## Finding the biaxial strain in the (110) plane that gives AlBP2 (P-4m2) a chosen band gap

This section searches for the biaxial strain in the (110) plane that brings the band gap of AlBP2 (P-4m2) to 0.63 eV, to within 0.01 eV, using PBE calculations in FLEUR. The crystal structures had been relaxed with PBEsol before these calculations. Runs are possible at -2.25, -1.5, -0.75 and 0 %, and not at any setting in between.

A first run is made at −2.25 %. It gives 0.45 eV.

A result below the target from the first run, made at an extreme setting, leaves only one side of the range to explore. The search therefore moves to −1.5 %, where the value is 0.51 eV.

A linear estimate from the last two results places the target near 0.00 %, so the next run is at 0 %, the closest setting. It gives 0.63 eV.

The result lies within the tolerance, and the search stops here.